# A crystal with a set minimum direct gap among crystals of three elements

Candidates: 14 crystals of three elements. Wanted: a minimum direct gap of 4.620 eV, tolerance 0.100 eV. The minimum direct gap is computed candidate by candidate with PBEsol in the unnamed code.

Already available for all candidates: the mean atomic mass.

```
candidate         mean atomic mass (u)
Mg2AsI (P3m1)                       63
Ba3SrTe4 (Pm-3m)                   126
InAlN2 (P-6m2)                      42
ZnSiN2 (Pna2_1)                     30
Sc2GaN3 (Cmc2_1)                    34
GaPO4 (C222_1)                      27
ZrTiO4 (P4/mmm)                     34
Sc6AsN5 (P31m)                      35
MgCd4Te5 (R3m)                     111
ZnCdSe2 (P-4m2)                     84
SrZrO3 (I4/mcm)                     45
Ca5Zn2O7 (C2/m)                     32
LaScO3 (R-3c)                       46
Al5Sb4As (I-4)                      70
```

Among crystals of three elements, a higher mean atomic mass mostly goes with a smaller minimum direct gap. This is known from earlier results. The search uses it to pick candidates. Candidate 1 is ZrTiO4. The calculated minimum direct gap is 1.455 eV. That is too low. Next comes a crystal with a lower mean atomic mass: GaPO4, at 27 u. It gives 4.558 eV. The target was 4.620 eV. This crystal meets it. No further candidates are needed.